The task is to find, among 9 crystals that contain oxygen, one with an effective electron mass of 1.364 mₑ within 0.100 mₑ. The effective electron mass is calculated with HSE06+D3(BJ) in the unnamed code, candidate by candidate. The table lists the band gap of each candidate as obtained in earlier calculations.

```json
[
  {"candidate": "V2O5 (P-1)", "band gap (eV)": 3.559},
  {"candidate": "AlGa2InO6 (Cm)", "band gap (eV)": 4.155},
  {"candidate": "H4C4NO (C2/c)", "band gap (eV)": 3.618},
  {"candidate": "Nb2O5 (C2/m)", "band gap (eV)": 3.790},
  {"candidate": "H3C8NOF2 (P2_1/c)", "band gap (eV)": 1.691},
  {"candidate": "HC5SIO (P2_1/c)", "band gap (eV)": 1.779},
  {"candidate": "PH13C16O2 (P-1)", "band gap (eV)": 1.813},
  {"candidate": "PH2C8OF3 (P-1)", "band gap (eV)": 2.152},
  {"candidate": "H4C9N2O (C2/m)", "band gap (eV)": 2.853}
]
```

The choice is guided by earlier results for crystals that contain oxygen: there, a larger band gap mostly means a smaller effective electron mass.

We start with HC5SIO. Its effective electron mass comes out as 2.442 mₑ. Too high. We move to a larger band gap and take H4C9N2O (2.853 eV), which gives 1.361 mₑ. The target of 1.364 mₑ is met, and the search ends with this crystal.